We look for a crystal among 10 crystals that contain indium with a density of 10.4 g/cm³, to within 0.2 g/cm³. Each run covers one candidate, with PBEsol in VASP 6.6.1. The candidates and their known mean atomic masses are listed below.

```
candidate       structure  mean atomic mass (u)
AlGa4InP6              Cm                    51
Li4In2CoAg            R3m                    53
In4SbAs3             Pmm2                   101
InPS4                 I-4                    46
AlGaIn2Sb2As2        Pmm2                    90
NaInSe2              R-3m                    74
In6Ni2CuAg3Au3         R3                   119
Li2InAu             F-43m                    81
Al3InAs4             Pmm2                    62
Al3GaInB3N8            Pm                    26
```

For crystals that contain indium, earlier results link a higher mean atomic mass mostly to a higher density. The next candidate is chosen accordingly.

The first candidate is Al3GaInB3N8, with a density of 4.6 g/cm³. The result is below the target, so the next candidate has a higher mean atomic mass. In4SbAs3, at 101 u, gives 5.6 g/cm³. The value falls short, so we choose a higher mean atomic mass. In6Ni2CuAg3Au3, with 119 u, gives 10.5 g/cm³. With the target, 10.4 g/cm³, met, this is the crystal sought. The search ends after three runs.